**Selection from films with (10-10) faces that contain tellurium by density of states near the Fermi level**

Candidates: 16 films with (10-10) faces that contain tellurium. Target: a density of states near the Fermi level of 0.466 states/eV per atom, within 0.030 states/eV per atom. Method PBE, code VASP, one candidate per run.

Earlier calculations give the mean nearest-neighbour distance of each candidate:

| candidate | crystal structure | film | mean nearest-neighbour distance (Å) |
|---|---|---|---|
| NiTe(10-10) | NiAs type | 13.8 Å | 2.6232 |
| Pd3Te4Cl2(10-10) | – | 11 Å, Cl at the surface | 2.6198 |
| NiTe2(10-10) | CdI2 type | 10.0 Å | 2.5371 |
| Cr3Ge3Te4S2(10-10) | – | 11 Å, S at the surface | 2.6094 |
| FeTe(10-10) | NiAs type | 14.3 Å | 2.5743 |
| CrGeTe2(10-10) | P-3m1 | 7.2 Å | 2.7998 |
| NiCuTeS(10-10) | – | 7 Å, S at the surface | 2.5079 |
| MnNiTe2(10-10) | P-3m1 | 14.1 Å | 2.6676 |
| Ti3TeS2(10-10) | – | 8 Å, Te at the surface | 2.4614 |
| Pd3P2Te4(10-10) | – | 11 Å, P at the surface | 2.5494 |
| MnZnTe2(10-10) | – | 11 Å, Te at the surface | 2.8342 |
| PtTe2(10-10) | CdI2 type | 10.5 Å | 2.6747 |
| IrTe2(10-10) | CdI2 type | 10.2 Å | 2.6121 |
| NiCuTeSe(10-10) | – | 7 Å, Se at the surface | 2.5486 |
| CrTe(10-10) | NiAs type | 3.6 Å | 2.8099 |
| NiCuTe2(10-10) | – | 7 Å, Te at the surface | 2.5884 |

For films with (10-10) faces that contain tellurium, previous results link a larger mean nearest-neighbour distance to a lower density of states near the Fermi level in most cases, which informs the next choice.

1. Starting with NiTe(10-10) gives a density of states near the Fermi level of 0.651 states/eV per atom.
2. Too high. The next choice is PtTe2(10-10), whose mean nearest-neighbour distance is larger at 2.6747 Å. It yields 0.480 states/eV per atom.

This is the crystal sought, and the search ends.